### Screening barium-doped crystals for change in volume per atom

Among 11 barium-doped crystals, one with a change in volume per atom of 4.17 %, to within 0.20 %, is sought. Each candidate is calculated in turn with PBEsol in the unnamed plane-wave code. Below is the distance to the site's neighbours of each candidate, taken from earlier calculations.

| candidate | crystal structure | defect | mean distance to neighbours (Å) |
|---|---|---|---|
| LaYO3 | R32 | Ba-doped, cell of 30 atoms | 2.6646 |
| La3Ag4Sn4 | Immm | Ba-doped, cell of 33 atoms | 3.3779 |
| HfSiO4 | I4_1/amd | Ba-doped, cell of 48 atoms | 2.4652 |
| LaMnSi2 | Cmcm | Ba-doped, −1% biaxial strain in the (010) plane, cell of 32 atoms | 3.2161 |
| SrMoO4 | I4_1/a | Ba-doped, cell of 48 atoms | 2.6748 |
| Sr2GeO4 | Ama2 | Ba-doped, cell of 28 atoms | 2.5125 |
| CaPdBN | P4/nmm | Ba-doped, cell of 64 atoms | 2.7473 |
| Hf3N4 | I-43d | Ba-doped, cell of 28 atoms | 2.6026 |
| K2Ag8Te3Se3 | Pmm2 | Ba-doped, cell of 32 atoms | 3.8771 |
| YScInN3 | P3m1 | Ba-doped, cell of 36 atoms | 2.5638 |
| KNbO3 | P4mm | Ba-doped, cell of 40 atoms | 2.8051 |

For barium-doped crystals, earlier results link the distance to the site's neighbours to the change in volume per atom: where the distance to the site's neighbours is larger, the change in volume per atom is mostly smaller. The choice of candidates follows this.

For Ba-doped La3Ag4Sn4, the first candidate, the change in volume per atom comes out as 1.25 %. The result falls short of the target. Ba-doped CaPdBN, whose distance to the site's neighbours is smaller at 2.7473 Å, follows and gives 1.36 %. Too low, so the search moves to a smaller distance to the site's neighbours. Ba-doped HfSiO4, with 2.4652 Å, gives 4.13 %. The crystal matches the target of 4.17 %. The search ends after three runs.